Volume per atom of LaMnCo (Imma) as a function of biaxial strain in the (001) plane

The aim here is to find the biaxial strain in the (001) plane at which LaMnCo (Imma) has a volume per atom of 17.133 Å³, give or take 0.040 Å³. Each run uses PBE in VASP. For this, the options are -3, -1.5, 0, +1.5 and +3 %, with nothing outside that list.

The search opens with a run at 0 %. The result is 17.350 Å³. The current value is too high. It is known that stretching a crystal usually gives it more volume, so −3 % is the sensible next setting. It gives 16.962 Å³. A straight line through the last two runs reaches the target at about −1.7 %. The nearest available setting is −1.5 %, which gives 17.146 Å³. This is close enough to 17.133 Å³, and the search ends.